The question is at which biaxial strain in the (001) plane the in-plane stress of TaNbRu2 (P4/mmm) reaches -4.8 GPa, within 0.5 GPa. I answered it with PBEsol calculations in VASP 6.6.1. For this one, runs can be done at -1.6, -0.8, +0.8 and +1.6 % and nowhere in between.

A first calculation at +0.8 % comes out at 2.5 GPa.

At this point the result is too high. The physics helps here: more stretching needs more tensile stress. So -1.6 % is the sensible next step, and it returns -4.9 GPa.

This is within tolerance. The answer is -1.6 %, giving -4.9 GPa, found after two runs.

Interpolated between the runs, the setting for exactly -4.8 GPa is about -1.568 %.